# Thickness of a film with (11-20) faces needed for a given surface energy in BaSi2 (P6/mmm)

Question: at which thickness of a film with (11-20) faces does the surface energy of BaSi2 (P6/mmm) reach 0.693 J/m², within 0.009 J/m²? Calculations with LDA in Quantum ESPRESSO answer it. The accessible settings are limited to 4.1, 6.1, 8.1 and 10.2 Å.

Starting at 10.2 Å, the result is 0.566 J/m². With the first run at the edge of the range already too low, the remaining candidates all lie on one side. The next is 8.1 Å, with 0.595 J/m². The step helped but did not reach the target. A run further on, at 6.1 Å, yields 0.693 J/m². This lies within the tolerance of the target, so no further run is needed. Total: three runs.